## Choice of strain along [001] under uniaxial stress for a target volume per atom of AgMo (Cmmm)

Target: a volume per atom of 15.74 Å³ for AgMo (Cmmm), within 0.01 Å³. The strain along [001] under uniaxial stress is varied, and each run is calculated with PBEsol in GPAW. Results can be obtained for -2, -1, 0, +1 and +2 %, but not for intermediate or other settings.

We start at 0 % and obtain 15.68 Å³. As the value is too low and stretching a crystal usually gives it more volume, the next run uses +1 %. The result is 15.74 Å³. This is within tolerance of the target, 15.74 Å³, and the search ends after two runs.